## A search by minimum direct gap among crystals of four elements

Calculations with PBEsol in GPAW, one candidate at a time, should find which of 11 crystals of four elements has a minimum direct gap of 1.53 eV within 0.08 eV.

We know the formation energy of each candidate from earlier calculations, and the table shows these values.

```
candidate   structure  formation energy (eV/atom)
Sr2ZnWO6        Fm-3m                     −2.5132
NaLiIn2Se4        I-4                     −0.7941
Al2GaInO6       P-6m2                     −2.0578
BaSrTiO4         I4mm                     −3.0795
Ca2ZrPbO6       Fm-3m                     −2.3881
Zr2HfGeO8       P-4m2                     −2.9414
GeSnTeSe          R3m                     −0.2626
Mg3ZnGe2O8       R-3m                     −2.1870
LiAgP2S6           C2                     −0.3911
ZnGa2Se2S2         C2                     −0.6811
Sr2NbAlO6       Fm-3m                     −3.0999
```

Earlier results for crystals of four elements guide the search. In these crystals, the minimum direct gap is mostly smaller when the formation energy is higher.

A first calculation for Al2GaInO6 yields 1.98 eV. Since the value is too high, we choose NaLiIn2Se4, with a higher formation energy of −0.7941 eV/atom. The calculation gives 1.53 eV. The crystal thus fulfils the condition, and the search ends after two runs.